Among 13 crystals that contain gallium, we look for one with a formation energy of -2.517 eV/atom ± 0.090 eV/atom. Candidates are calculated one by one with PBE in CP2K 2026.2. From earlier calculations, the candidates have the following volumes per atom:

| candidate | structure | volume per atom (Å³) |
|---|---|---|
| ScGaGeS4 | I-4m2 | 20.0 |
| Ga2In5As3P4 | R3m | 26.4 |
| Y2GaSn2As | Amm2 | 24.6 |
| CsGaTc2O6 | P4/mmm | 13.7 |
| Sc2GaInO6 | P-3m1 | 12.6 |
| Sc3GaO6 | R3 | 11.5 |
| AlGa2As3 | P3m1 | 23.8 |
| AlGaPN | Pmm2 | 15.6 |
| AlGa4InAs3P3 | P1 | 23.3 |
| GaCo4Ge3 | Pmc2_1 | 13.4 |
| GaIn4As4N | I-4m2 | 25.5 |
| YScAl2Ga4N8 | I-4m2 | 12.7 |
| LiGa2Ru | Heusler | 14.1 |

Earlier results for crystals that contain gallium show that those with a larger volume per atom mostly have a higher formation energy. This guides the choice.

The search starts with Sc3GaO6, which yields -3.071 eV/atom.

To raise the value, the next choice has a larger volume per atom: AlGaPN, with 15.6 Å³, giving -0.489 eV/atom.

A straight line through the last two results puts the target at a volume per atom of about 12.4 Å³. Of the remaining candidates, Sc2GaInO6 comes nearest (12.6 Å³) and gives -2.460 eV/atom.

This is the crystal the search was looking for. It took three runs.